Which of 12 films that contain tellurium has an ionisation energy of 4.97 eV, within 0.02 eV? The ionisation energy is calculated with LDA in CP2K 2026.2, one candidate at a time.

Earlier calculations give the band gap of each candidate, as listed below.

| candidate | crystal structure | film | band gap (eV) |
|---|---|---|---|
| GeSnTe2(11-20) | – | 8 Å, Sn at the surface | 0.232 |
| BiSbTe2S(010) | Pm | 14.7 Å | 0.382 |
| Sc2GeTe2Se2(100) | Imm2 | 8.3 Å | 0.387 |
| Sc2GeTe4(100) | I-4m2 | 8.7 Å | 0.445 |
| MgTe(10-10) | NiAs type | 7.2 Å | 1.309 |
| Cd2HgTe2Se(11-20) | P3m1 | 6.7 Å | 1.277 |
| GeTe(11-20) | – | 8 Å, Ge at the surface | 0.790 |
| CdGeTe2(11-20) | – | 8 Å, Cd at the surface | 0.589 |
| Ge3TeSeS(010) | Cm | 7.9 Å | 0.769 |
| SnPbTeSe(11-20) | R3m | 8.8 Å | 0.698 |
| Zn5TeS4(100) | I-4m2 | 7.7 Å | 1.454 |
| Ga2Cu2Te3Se(110) | – | 8 Å, Se at the surface | 0.970 |

The choice rests on earlier results for films that contain tellurium, in which a larger band gap mostly comes with a higher ionisation energy.

The first candidate is Sc2GeTe4(100), and its ionisation energy comes out as 4.93 eV.

That lies below the target. Choosing a larger band gap leads to SnPbTeSe(11-20), at 0.698 eV, which gives 4.83 eV.

Against expectation, the value for SnPbTeSe(11-20) moves off target. Other factors besides band gap play a part, and the search goes on. Since the value is too low, Ge3TeSeS(010) follows, with its larger band gap of 0.769 eV. The result is 4.97 eV.

It is therefore the crystal that was sought, and no further candidates need checking.